We want the biaxial strain in the (001) plane at which the maximum zone-centre phonon frequency without LO shift of NaBiBr2F2 (P4mm) comes to 275.68 cm⁻¹, give or take 0.90 cm⁻¹. Calculations with PBE in GPAW 26.7.0 should tell us. The choice is restricted to the settings we can actually run, which are -1, 0, +1 and +2 %.

At 0 %, the first result is 281.59 cm⁻¹.

That is too high, and one run does not show which way to move, so the second run goes at +2 %. It gives 270.35 cm⁻¹.

The straight line through the two most recent runs hits the target around +1.1 %. At +1 %, the nearest available setting, we get 275.29 cm⁻¹.

Good enough: it is inside the tolerance band around 275.68 cm⁻¹, so no further runs are needed.